Using Stillinger-Weber in LAMMPS, I look for the biaxial strain in the (0001) plane at which Zn3SeS2 (P3m1) reaches a density of 4.442 g/cm³, within 0.009 g/cm³. Available settings: -1, 0, +1 and +2 %. Calculations at other settings are not possible.

Starting at 0 %, I get 4.511 g/cm³.

So far the result is too high. Because stretching a crystal usually lowers its density, the next run used +1 %. It gives 4.463 g/cm³.

That moved toward the target without reaching it. The next run is further on, at +2 %, and gives 4.417 g/cm³.

I stop here without a hit. The target, 4.442 g/cm³, falls between the results for the adjacent settings +1 % and +2 %, and neither result is close enough. I record +1 % as the closest, with 4.463 g/cm³, and a linear estimate of about +1.5 % for the point where 4.442 g/cm³ would be reached.